To locate the share of Sn replaced by Ge at which YMn6Sn6 (P6/mmm) attains a maximum atomic spin moment of 2.268 μB within 0.010 μB, we performed PBEsol calculations in GPAW 26.7.0 at several settings. As a preliminary step, the crystal structures had been relaxed with PBE, and these structures were then used unchanged. Within the present set of calculations, the setting can take only the values 0, 16.7, 66.7, 83.3 and 100 %, and values in between are not accessible.

A first calculation at 66.7 % gives a value of 2.112 μB.

This value is too low, and since a single run does not show which way to go, a second run is made at 100 %. It gives 2.011 μB.

The linear estimate from the last two runs places the target at roughly 15 %, so the next run is made at 16.7 %, the nearest setting available. It gives 2.222 μB.

The change moved the value toward the target without reaching it. The next run is therefore made further on, at 0 %, and yields 2.266 μB.

Since this falls inside the tolerance, the search ends, after four runs in total.